The share of Mg replaced by Ag at which LaMg3 (Fm-3m) attains a lattice parameter a of 7.23 Å, within 0.01 Å, is sought through calculations with PET-OMAD-S in UPET. Values exist only at 0, 33.3, 66.7 and 100 %, with no intermediate settings.

Initially, at 66.7 %, the value is 7.20 Å. This is too low, and the direction is not yet known, so a second run is made at 0 %, giving 7.47 Å. Since the target falls between the runs at 0 % and 66.7 %, the next run, at 33.3 %, gives 7.23 Å. As this lies within the tolerance, no further runs are needed. The search took three runs.